Identification of a crystal with a target volume per atom among crystals that contain sulfur

The question to be answered is which of 10 crystals that contain sulfur has a volume per atom of 18.2 Å³, within 0.5 Å³. The volume per atom is calculated for one candidate at a time with PBE in VASP. Below, each candidate is listed together with its known mean atomic mass.

\begin{tabular}{lr}
\hline
candidate & mean atomic mass (u) \\
\hline
LaAgS2 (P4/mmm) & 78 \\
GaBi2Sb3S (R3m) & 126 \\
TiMnS2 (P-4m2) & 42 \\
Mg5CdS6 (P4/mmm) & 36 \\
Mg5CdS6 (P-3m1) & 36 \\
Be2SO3 (P4/mmm) & 16 \\
MgTl2S2 (P-3m1) & 99 \\
CdS (zinc blende) & 72 \\
Cd2SeS (P-4m2) & 84 \\
In3S2 (R-3m) & 82 \\
\hline
\end{tabular}

The selection is guided by earlier results for crystals that contain sulfur, in which a higher mean atomic mass mostly accompanies a larger volume per atom.

A first calculation is made for TiMnS2, giving 20.4 Å³. As the result is too high, Mg5CdS6 (P-3m1) is taken next, its mean atomic mass of 36 u being lower. The calculation gives 18.4 Å³. Since the target of 18.2 Å³ is met within the tolerance, this crystal is taken as the answer.